# Selecting crystals of three elements by density

This entry searches 11 crystals of three elements for a density of 5.104 g/cm³ within 0.200 g/cm³. Each candidate is calculated in turn with PBE in VASP.

The candidates and their mean atomic masses, known in advance:

| candidate | mean atomic mass (u) |
|---|---|
| TaNbS5 (Cm) | 62.02 |
| ZnCuTe2 (Pmc2_1) | 96.03 |
| CaMnPb2 (I4/mmm) | 127.35 |
| Sc3InN4 (P-6m2) | 38.21 |
| YGaO3 (I4/mcm) | 41.33 |
| MnSnN2 (C2/m) | 50.42 |
| InCuSe2 (P6_3/mmc) | 84.08 |
| HfW3N4 (Cmmm) | 98.25 |
| In3Cu3Sb2 (Pmm2) | 97.33 |
| LaSc3N4 (Cmmm) | 41.23 |
| Hf3GeSn2 (P-6m2) | 140.92 |

The candidates are crystals of three elements. Earlier results for crystals of three elements indicate that a higher mean atomic mass mostly comes with a higher density, and this guides which candidate is tried.

The search begins with Hf3GeSn2, whose density comes out at 10.013 g/cm³. This is too high, so a crystal with a lower mean atomic mass is next: InCuSe2, with 84.08 u. It gives 5.056 g/cm³. With this result the crystal meets the target of 5.104 g/cm³, after two runs in all.